# Crystals that contain chlorine: search for a set band gap

Among 12 crystals that contain chlorine, a crystal with a band gap of 2.59 eV, within 0.08 eV, was sought. Candidates were calculated one after another with WC in PySCF 2.15.1. The crystal structures had been relaxed beforehand with PBE. Each candidate was listed with its mean atomic mass, which was known beforehand.

| candidate | structure | mean atomic mass (u) |
|---|---|---|
| Cs2SnCl6 | Fm-3m | 66.4 |
| Tl2Cd2I3Cl3 | P-4m2 | 112.1 |
| Cs4TaBiCl12 | R-3m | 74.8 |
| RbSnCl3 | cubic perovskite | 62.1 |
| CsPbCl3 | cubic perovskite | 89.3 |
| RbPbCl3 | cubic perovskite | 79.8 |
| Cs2Cd2I3Cl3 | P-4m2 | 97.8 |
| NaBiCl2F2 | P4mm | 56.8 |
| Cs2PbCl6 | Fm-3m | 76.2 |
| CsGeCl3 | R3m | 62.4 |
| CsKSnCl6 | F-43m | 55.9 |
| RbEuCl3 | cubic perovskite | 68.8 |

Since earlier results for crystals that contain chlorine had mostly paired a higher mean atomic mass with a smaller band gap, this relation was used to pick the next candidate.

The first candidate, Tl2Cd2I3Cl3, gave a band gap of 0.70 eV. This was too low, so a crystal with a lower mean atomic mass came next: RbEuCl3, with 68.8 u. It gave 1.61 eV. The result fell short of the target, and NaBiCl2F2, whose mean atomic mass was 56.8 u, was chosen for its lower mean atomic mass. It gave 2.58 eV. This crystal met the tolerance, and the search stopped after three runs.